**Identification of a crystal with a specified elastic constant C12 among crystals of space group R-3m that contain sulfur**

Among 14 crystals of space group R-3m that contain sulfur, a crystal with an elastic constant C12 of 47 GPa (tolerance 2 GPa) was sought. Each candidate was calculated in turn with PET-OMat-S in UPET. The table below records the volume per atom of each candidate, as obtained in earlier calculations.

| candidate | volume per atom (Å³) |
|---|---|
| InAgS2 | 20.32 |
| Ag2SeS | 19.64 |
| Ge5TeSe2S2 | 22.46 |
| Pb5TeS4 | 28.61 |
| NbInS4 | 21.03 |
| Pb5TeSe2S2 | 29.80 |
| HgSbS2 | 23.87 |
| BaSnS2 | 29.50 |
| LiGaS2 | 16.79 |
| VSn3S8 | 23.37 |
| AuSbS2 | 21.03 |
| Sn5TeSe2S2 | 27.52 |
| Ge5Se4S | 22.21 |
| Ge2SeS | 21.40 |

Previous results for crystals of space group R-3m that contain sulfur had shown that a larger volume per atom was mostly accompanied by a lower elastic constant C12, and the next pick was based on this. The initial candidate, Ge5Se4S, yielded an elastic constant C12 of 25 GPa. Too low. The next candidate, Ag2SeS, had a smaller volume per atom (19.64 Å³) and gave 63 GPa. Since the value exceeded the target, Ge2SeS was chosen for its larger volume per atom of 21.40 Å³. The result was 29 GPa. The last two results, joined by a straight line, indicated a volume per atom of roughly 20.47 Å³. The next candidate was InAgS2 (20.32 Å³), giving 51 GPa. To bring the value down, a larger volume per atom was needed. NbInS4, at 21.03 Å³, was calculated and returned 48 GPa. The result met the target of 47 GPa within the tolerance, so this was the crystal being sought.